The question is which of 13 crystals of space group P-3m1 has a volume per atom of 10.2 Å³, to within 0.6 Å³. Candidates are calculated one after the other with PBEsol in Quantum ESPRESSO. The table below lists the candidates together with their mean atomic mass, which is already known.

```
candidate,mean atomic mass (u)
Sc2Al3InN6,30.8
In2O3,55.5
Sc3Au2Rh,105.3
CuAuSb2,126.0
Pb2SeS,131.4
Hg3Te2S,148.2
ScAl2BiO6,40.4
Pb6Te5Se,163.3
NiMo2,83.5
Hf2TiC3,73.5
K2PdC2,41.7
Ti4GaSn,63.3
MnHgTe2,127.7
```

Among crystals of space group P-3m1, the mean atomic mass and the volume per atom mostly rise together, according to earlier results. The search uses this relation. MnHgTe2 is calculated first. The result is 25.7 Å³. The result is above the target. Moving to a lower mean atomic mass leads to Sc2Al3InN6, whose mean atomic mass is 30.8 u. The calculation gives 10.0 Å³. This crystal is therefore the one sought, and the search ends.